The aim is to find, among 10 crystals that contain carbon, one whose elastic constant C33 equals 510.1 GPa within 10.0 GPa. Candidates are calculated one at a time with PBE, using VASP. The following table lists the formation energy of the candidates, taken from earlier calculations.

| candidate | formation energy (eV/atom) |
|---|---|
| Hf2TiC3 (I4/mmm) | -0.9235 |
| Si3PbC4 (P3m1) | 0.3642 |
| WSiC2 (R3m) | 0.2774 |
| Si3C (R3m) | 0.2789 |
| K2PtC2 (P-3m1) | -0.1561 |
| HfTi2CN2 (I4/mmm) | -1.4368 |
| Ga2CO (P3m1) | -0.4645 |
| HfTa2C3 (I4/mmm) | -0.7811 |
| HfTi2C3 (I4/mmm) | -0.8784 |
| Mn6Ga2CN (P4/mmm) | -0.2416 |

For crystals that contain carbon, earlier results indicate that the elastic constant C33 is mostly lower where the formation energy is higher. This trend guides the search.

The calculation begins with Ga2CO and yields 199.2 GPa. The value is too low. We therefore turn to HfTi2CN2, whose formation energy is lower at -1.4368 eV/atom, and obtain 589.3 GPa. To lower the result, we select HfTi2C3, with a higher formation energy of -0.8784 eV/atom. Its value is 507.4 GPa. The search is thus complete after three runs, with this crystal as the result.